Among 13 crystals of three elements, a crystal is sought with an effective hole mass of 1.83 mₑ, within a tolerance of 0.07 mₑ. The effective hole mass of each candidate is calculated in turn with PBE, using CP2K 2026.2.

The table below lists the minimum direct gap of each candidate, taken from earlier calculations.

| candidate | structure | minimum direct gap (eV) |
|---|---|---|
| Ga7AsP6 | R3m | 1.11 |
| Ba2IN | R-3m | 1.15 |
| BaZr2O5 | C2/m | 3.40 |
| TiSi4C5 | R3m | 1.24 |
| TaNbSe5 | Pmn2_1 | 0.65 |
| Ti2Sn3O10 | P4_2/mnm | 1.59 |
| Zn5Te4S | R3m | 0.44 |
| Al2MoO6 | P4_2/mnm | 0.72 |
| Lu2CdSe4 | spinel | 0.63 |
| Li5BrCl4 | R-3m | 4.96 |
| LaTaO4 | C2/c | 4.34 |
| MgZn5O6 | Cm | 1.05 |
| Ga2InN3 | P6_3mc | 0.47 |

Previous results for crystals of three elements indicate that the effective hole mass is mostly larger where the minimum direct gap is larger. This relation informs the selection.

1. The search begins with TiSi4C5, whose effective hole mass is calculated to be 0.89 mₑ.
2. The result lies below the target. A candidate with a larger minimum direct gap is therefore selected, namely BaZr2O5, at 3.40 eV, and its calculation yields 3.86 mₑ.
3. A linear estimate from the last two results suggests a minimum direct gap of roughly 1.92 eV. Among the candidates left, Ti2Sn3O10 (1.59 eV) is nearest, and its calculation yields 1.76 mₑ.

Accordingly, this is the crystal that was looked for, and no further candidates need be examined.